Candidates are calculated one after another until one has a mean nearest-neighbour distance of 2.40 Å, within 0.03 Å. The pool holds 12 crystals of space group R-3m. The method is PBE in CP2K 2026.2.

Already known for all candidates is the mean atomic mass. It appears in the table.

| candidate | mean atomic mass (u) |
|---|---|
| CuPt | 129 |
| Ga2PCl | 51 |
| K4PdPtF12 | 38 |
| SnPbTe2 | 145 |
| CoIrSi4 | 61 |
| LaY3Zr4O14 | 45 |
| Zr3Sn3N8 | 53 |
| Ni3Cu3Sn2 | 76 |
| ScTiH4 | 16 |
| CuAg3Ru4 | 99 |
| NbMo3 | 95 |
| MgPb3Se4 | 120 |

The choice of candidate follows a rule for crystals of space group R-3m. In earlier results, a higher mean atomic mass mostly came with a larger mean nearest-neighbour distance.

Candidate one is K4PdPtF12. The calculated value is 2.19 Å. The result falls short. Next comes CoIrSi4, with a higher mean atomic mass of 61 u. The calculation gives 2.33 Å. The last two results, joined by a straight line, suggest a mean atomic mass of about 72 u. Among those left, Ni3Cu3Sn2 (76 u) is closest, and it gives 2.61 Å. No match was found. For the wanted crystal, the mean atomic mass should lie between 61 u and 76 u. This follows from the results so far and from the rule that guided the search. No candidate left untried falls between these values. The result nearest to this range was that of CoIrSi4, at 2.33 Å.